## Tuning the volume per atom of In2AsP (Cm) through the biaxial strain in the (001) plane

Calculations with the chgnet package, using CHGNet 0.3.0, are employed to determine the biaxial strain in the (001) plane at which the volume per atom of In2AsP (Cm) equals 27.90 Å³ to within 0.02 Å³. Calculations are, however, available only at -0.8, 0, +0.8 and +1.6 %, so the answer must be drawn from these settings alone.

The first run, at 0 %, gives 28.01 Å³.

Because stretching a crystal usually gives it more volume, a value that is too high indicates which side of the range to explore. The next run, at -0.8 %, yields 27.91 Å³.

The result lies within the tolerance, so no further runs are needed.